Target bulk modulus among crystals that contain potassium

Calculations with SevenNet-0 in SevenNet are made one candidate at a time to find which of 8 crystals that contain potassium has a bulk modulus of 166.2 GPa, within 1.0 GPa.

For each candidate, the formation energy from previous calculations is given in the table below.

```
candidate	formation energy (eV/atom)
K4AuPd3Pb4 (C222)	-0.2235
KMnH3 (cubic perovskite)	-0.0460
KSbO2 (R-3m)	-1.2720
K2Ba3Sr3 (R3m)	0.0839
K2Na5AgSe4 (Cm)	-0.9609
CsKHfH6O6 (R3)	-1.7350
KHf2BiO6 (P4/mmm)	-2.6672
K2CuAuO4 (Amm2)	-0.9387
```

The choice of candidates follows a trend seen in earlier results for crystals that contain potassium, where a higher formation energy mostly goes with a lower bulk modulus.

The search starts with K2Na5AgSe4, which gives 21.7 GPa.

The value lies below the target, so CsKHfH6O6, whose formation energy is lower at -1.7350 eV/atom, is calculated next. It gives 29.2 GPa.

Too low. Moving to a lower formation energy, the next candidate is KHf2BiO6 (-2.6672 eV/atom), with a result of 165.5 GPa.

This lies inside the tolerance, which identifies this crystal as the one sought.